# The biaxial strain in the (010) plane required for a target volume per atom in Ta2NbGe6 (C222)

At which biaxial strain in the (010) plane does Ta2NbGe6 (C222) attain a volume per atom of 17.187 Å³, to within 0.040 Å³? This was determined from PET-OMat-S calculations performed with UPET. Calculations are available only at the following settings: 0, +1, +2 and +3 %.

An initial calculation at 0 % yields 16.462 Å³.

Because stretching a crystal usually gives it more volume, a value that is too low indicates on which side the target lies. The next run was therefore made at +2 % and yielded 16.924 Å³.

From a linear estimate based on the last two runs, the target should be reached near +3.1 %. The run at +3 %, the nearest available setting, gives 17.173 Å³.

The result is within the tolerance, so no further runs were required.